Take BaSrZr2O6 (Amm2). Which biaxial strain in the (010) plane gives it a density of 5.74 g/cm³, to within 0.02 g/cm³? We'll find out by running PBE in VASP. We can't pick any setting we like. We can run at -3, -1.5, 0, +1.5 and +3 %, and only there.

At 0 %, the result is 5.61 g/cm³. That's our starting point.

The last value was too low. We know stretching a crystal usually lowers its density. That tells us the side to search. −1.5 % is next, and it gives 5.73 g/cm³. Close enough to 5.74 g/cm³. We can stop.